A search among crystals of two elements for a chosen elastic constant C11

To find a crystal among 11 crystals of two elements with an elastic constant C11 of 66 GPa, within 6 GPa, the candidates were calculated one by one with r2SCAN+D3(BJ), using VASP. For each candidate, the volume per atom from earlier calculations is collected in the table below.

| candidate | structure | volume per atom (Å³) |
|---|---|---|
| RuS2 | Pa-3 | 14.68 |
| CuBr | wurtzite | 22.17 |
| GaSb | zinc blende | 28.37 |
| Ga2Au | antifluorite | 18.59 |
| CdTe | zinc blende | 34.69 |
| SnSe2 | R-3m | 26.27 |
| HfTe2 | CdI2 type | 30.70 |
| InN | wurtzite | 15.50 |
| SnTe2 | R-3m | 31.86 |
| SnS2 | R-3m | 22.98 |
| CaH2 | fluorite | 12.99 |

In selecting candidates, I relied on the trend found earlier for crystals of two elements: those with a larger volume per atom mostly showed a lower elastic constant C11. For the first candidate, HfTe2, the calculation gave an elastic constant C11 of 82 GPa. To bring the value down, the search moved to a larger volume per atom: SnTe2, with 31.86 Å³, gave 69 GPa. This crystal met the target within the tolerance, which concluded the search after two runs.